The strain along [111] under uniaxial stress that gives Mg2Si (antifluorite) a chosen volume per atom

For Mg2Si (antifluorite), the volume per atom depends on strain along [111] under uniaxial stress. The aim is a value of 21.10 Å³, within 0.02 Å³. The calculations are done with PBEsol in ABINIT. The settings at which a calculation may be performed are restricted to -1, 0, +1 and +2 %.

A first calculation at -1 % gives 20.96 Å³. So far the result was too low. It is known that stretching a crystal usually gives it more volume. That pointed to 0 % as the next setting. The run gave 21.10 Å³. The target is 21.10 Å³, and this is within the tolerance. We stop here.